Among 10 films with (001) faces, which reaches an ionisation energy of 4.49 eV to within 0.08 eV? Calculations with VASP 6.6.1 at the PBEsol level, one crystal at a time, decide it.

From earlier calculations, the candidates have the following band gaps:

| candidate | crystal structure | film | band gap (eV) |
|---|---|---|---|
| Hf3W2O10(001) | – | 8 Å, W at the surface | 0.1 |
| In2O3(001) | C2/c | 7.9 Å | 1.4 |
| ScAlO3(001) | Pnma | 9.8 Å | 3.6 |
| InI(001) | Cmcm | 7.0 Å | 1.7 |
| Si(001) | diamond | 13.6 Å, H-capped | 0.9 |
| AgAsO2(001) | C2 | 6.3 Å | 2.2 |
| PbSe(001) | rock salt | 15.3 Å | 0.6 |
| PbF2(001) | P2_12_12_1 | 8.0 Å | 4.5 |
| TiO2(001) | I4_1/amd | 12.0 Å | 1.4 |
| MgHf2O5(001) | Cmcm | 5.2 Å | 3.3 |

The choice is guided by earlier results for films with (001) faces: where the band gap is larger, the ionisation energy is mostly higher.

For MgHf2O5(001), the first candidate, the result is 5.48 eV. Too high. Next is InI(001), with the smaller band gap of 1.7 eV, giving 5.24 eV. Above the target, hence PbSe(001) next, whose band gap of 0.6 eV is smaller. Result: 4.44 eV. The result is within tolerance, so this is the crystal sought, and the search ends after three runs.